# Matching a wanted Young's modulus within crystals of three elements

One candidate at a time, PET-OMat-S+D3(BJ) calculations in UPET give the Young's modulus of 11 crystals of three elements, until one reaches 64 GPa within 7 GPa.

For each candidate, the mean nearest-neighbour distance is already known from previous calculations:

```
candidate  structure  mean nearest-neighbour distance (Å)
GeSn5C4          I-4                                 2.24
Zn2HgS3          R3m                                 2.36
BiSbI6           R-3                                 3.04
ZrPt3S8        P-3m1                                 2.41
Ta3VO10           P1                                 1.86
MgSiN2          P3m1                                 1.78
InAlN2         P-4m2                                 1.98
MgCdCl4         P2/m                                 2.54
MnCdTe2           Cm                                 2.73
VInC2         P6_3mc                                 1.95
AlInS3           R3c                                 2.42
```

Within crystals of three elements, earlier results link a larger mean nearest-neighbour distance to a lower Young's modulus in most cases. This points the search to the next candidate.

Starting with VInC2, we obtain a Young's modulus of 106 GPa. The result is above the target. We turn to GeSn5C4, whose mean nearest-neighbour distance is larger at 2.24 Å, and obtain 165 GPa. Contrary to the expectation from its mean nearest-neighbour distance, GeSn5C4 is further from the target. We continue with this in mind. To lower the result, we choose MnCdTe2, whose mean nearest-neighbour distance of 2.73 Å is larger. The calculation gives 28 GPa. The last two results, joined by a straight line, reach the target at a mean nearest-neighbour distance of about 2.60 Å. Next comes MgCdCl4, the closest left at 2.54 Å, which gives 26 GPa. The result for MgCdCl4 moved away from the target, against the rule of thumb. So the mean nearest-neighbour distance is not all that counts, and the search continues. Since the value falls short of the target, Zn2HgS3 follows, with a smaller mean nearest-neighbour distance of 2.36 Å. It yields 69 GPa. With a value this close to the target of 64 GPa, this crystal is the answer, found after five runs.